## Locating a specified density among crystals that contain chlorine

Candidates: 13 crystals that contain chlorine. The density of each is calculated in turn with rVV10 in Quantum ESPRESSO until one reaches 2.41 g/cm³ within 0.20 g/cm³. The mean atomic mass of each candidate is already known and is listed below.

| candidate | structure | mean atomic mass (u) |
|---|---|---|
| MgZnCl4 | P2/m | 38.6 |
| ZnCdCl4 | P2/m | 53.3 |
| BeCl2 | Ibam | 26.6 |
| LaBi2ClO4 | P4/mmm | 82.0 |
| YBi2ClO4 | P4/mmm | 75.8 |
| MgCl2 | CdI2 type | 31.7 |
| CaZnCl4 | P2/m | 41.2 |
| PbCl2 | P6_3mc | 92.7 |
| SnCl4 | P2/c | 52.1 |
| In2ICl | Amm2 | 98.0 |
| ZrNCl | Pmmn | 46.9 |
| Hg3Sb2S2Cl8 | C2/m | 79.5 |
| Hg3BiSbS2Cl8 | Cm | 85.3 |

Among crystals that contain chlorine, mean atomic mass and density mostly rise together in earlier results: a higher mean atomic mass goes with a higher density. The search uses this. First run: MgZnCl4, giving 2.92 g/cm³. Since the value exceeds the target, MgCl2 is chosen next for its lower mean atomic mass of 31.7 u. Result: 2.36 g/cm³. This crystal satisfies the requirement, so no further candidates are checked. Total: two runs.